The search covers 10 crystals that contain gallium, looking for a band gap of 1.261 eV within 0.020 eV. I calculated the band gap for one candidate at a time, with PBE+D3 in SIESTA. The crystal structures themselves had been relaxed beforehand with a different method, PBE+D3(BJ). Before starting, we already had the mean atomic mass for all candidates, given in the following table.

```json
[
  {"candidate": "Ga3InTe4", "structure": "P3m1", "mean atomic mass (u)": 104},
  {"candidate": "GaIn3S4", "structure": "Cm", "mean atomic mass (u)": 68},
  {"candidate": "Ga3InSe4", "structure": "P3m1", "mean atomic mass (u)": 80},
  {"candidate": "Ga2TeSe", "structure": "R3m", "mean atomic mass (u)": 87},
  {"candidate": "GaIn5Se6", "structure": "Cm", "mean atomic mass (u)": 93},
  {"candidate": "GaSe", "structure": "P6_3mc", "mean atomic mass (u)": 74},
  {"candidate": "Ga3InSe4", "structure": "Cm", "mean atomic mass (u)": 80},
  {"candidate": "Ga3InS4", "structure": "P3m1", "mean atomic mass (u)": 57},
  {"candidate": "Ga4TeSe2S", "structure": "R3m", "mean atomic mass (u)": 75},
  {"candidate": "Ga8Se7S", "structure": "P3m1", "mean atomic mass (u)": 71}
]
```

Earlier results for crystals that contain gallium show that those with a higher mean atomic mass mostly have a smaller band gap. That gives a sensible way to choose which candidate to try.

For the first run I took GaSe, and the result is 0.870 eV. The value is too low. Going to a lower mean atomic mass leads to Ga3InS4 at 57 u, which gives 1.254 eV. This crystal is the answer, since its result is within the tolerance of the target.